For MgGeO3 (R-3), I want the pressure that puts the elastic constant C44 at 106.9 GPa, within 1.0 GPa. The runs use PET-OMAD-S in UPET. My calculations cover 0, 4, 8 and 12 GPa and nothing else.

Starting at 0 GPa, I get 81.4 GPa. The first run uses the setting at one end of the range and gives a value that is too low. Only settings on one side remain, so 4 GPa comes next. It gives 89.3 GPa. A linear estimate gives about 12.9 GPa. The nearest setting to that is 12 GPa, where the result is 107.1 GPa. The target is met at 12 GPa, with 107.1 GPa, after three runs.